At which shear strain between [100] and [001] does the mean nearest-neighbour distance of Ga4P3N (P-4m2) come to 2.249 Å, within 0.001 Å? Calculations with PBE in the unnamed plane-wave code are used to answer this. Only the following settings can be computed: 0, +2.25, +4.5 and +6.75 %.

A first run at 0 % yields 2.257 Å. The first run used the setting at one end of the range. Its value was too high. Only settings on one side are left, so +4.5 % is next. It gives 2.240 Å. The linear estimate from the last two runs is about +2.1 %. The closest setting that can be run is +2.25 %, and it gives 2.249 Å. This meets the target within the tolerance. The search ends after three runs.